## Matching a target formation energy within crystals that contain titanium

Our aim is a crystal with a formation energy of -0.383 eV/atom, within 0.040 eV/atom, among 11 crystals that contain titanium. We calculate candidates one after the other with r2SCAN+SOC in the unnamed plane-wave code.

Earlier calculations give the mean nearest-neighbour distance for each candidate, as the table lists.

| candidate | mean nearest-neighbour distance (Å) |
|---|---|
| Ti3Pd (Pm-3n) | 2.59 |
| TiTaAl5Mo (P4/mmm) | 2.76 |
| TiNbSi2Ge2 (F222) | 2.58 |
| Ti7TaC4 (R3m) | 2.10 |
| TiTaAl4 (Amm2) | 2.72 |
| TiMoN (Imma) | 2.04 |
| Ti3Cu2W (P4/mmm) | 2.67 |
| Ti2Nb (Cmcm) | 2.76 |
| TiTaAlC (P6_3mc) | 2.31 |
| Zr4Ti4CuAg3 (I4mm) | 2.82 |
| Hf2TiCN2 (I4/mmm) | 2.20 |

For crystals that contain titanium, earlier results show that the formation energy mostly rises with the mean nearest-neighbour distance, with a larger mean nearest-neighbour distance giving a higher formation energy. This steers the search.

Our first calculation, for TiTaAl5Mo, yields a formation energy of -0.295 eV/atom. The result is too high, so we move to a crystal with a smaller mean nearest-neighbour distance: TiTaAl4, with 2.72 Å. It gives -0.382 eV/atom. With this result the crystal matches -0.383 eV/atom, and the search stops after two runs.